### Selecting elemental crystals by longitudinal speed of sound

The target is a longitudinal speed of sound of 2.9 km/s, within 0.4 km/s, among 10 elemental crystals. Each candidate is calculated in turn with rev-vdW-DF2, using VASP.

From earlier calculations, the volume per atom of every candidate is already known:

```
candidate	structure	volume per atom (Å³)
Be	hcp	7.94
Ru	fcc	13.56
Ni	fcc	10.64
Sn	diamond	36.11
Au	fcc	17.51
Ag	fcc	17.18
Fe	bcc	11.06
Cu	fcc	11.71
W	bcc	15.82
C	diamond	5.68
```

For elemental crystals, earlier results show that the longitudinal speed of sound is mostly lower where the volume per atom is larger. This rule guides which candidate comes next.

A first calculation, for Ni, yields 6.1 km/s. Since the result exceeds the target, W follows, its volume per atom being larger at 15.82 Å³. The result is 5.2 km/s. Too high a value calls for a larger volume per atom. The candidate Ag, with 17.18 Å³, is calculated next and gives 3.7 km/s. With the result too high, Au is chosen for its larger volume per atom of 17.51 Å³. It returns 3.1 km/s. This is the crystal the search was looking for, found after four runs.